## Finding the thickness of a film with (110) faces that gives ScN (rock salt) a desired density of states near the Fermi level

Using CP2K with PBE, we looked for the thickness of a film with (110) faces at which ScN (rock salt) attains a density of states near the Fermi level of 0.118 states/eV per atom, accepting results within 0.010 states/eV per atom. The crystal structures had been relaxed with PBEsol before these calculations. Runs are available at 4.7, 7.9, 11.1 and 14.2 Å and at no other settings.

At 4.7 Å, the starting point, the result is 0.263 states/eV per atom. Because the first run was already at a limit of the range and came out too high, the remaining choices all fall on one side. 11.1 Å was next in line and produced 0.064 states/eV per atom. The target lies between the results at 4.7 Å and 11.1 Å, so we ran next at 7.9 Å, between the two. It gives 0.117 states/eV per atom. The result falls within the tolerance, so this setting is the one we keep.

For reference, every run discussed so far is collected below in the order it was made.

```json
[
  {"thickness (Å)": 4.7, "DOS within 0.2 eV of the Fermi level (states/eV per atom)": 0.263},
  {"thickness (Å)": 11.1, "DOS within 0.2 eV of the Fermi level (states/eV per atom)": 0.064},
  {"thickness (Å)": 7.9, "DOS within 0.2 eV of the Fermi level (states/eV per atom)": 0.117}
]
```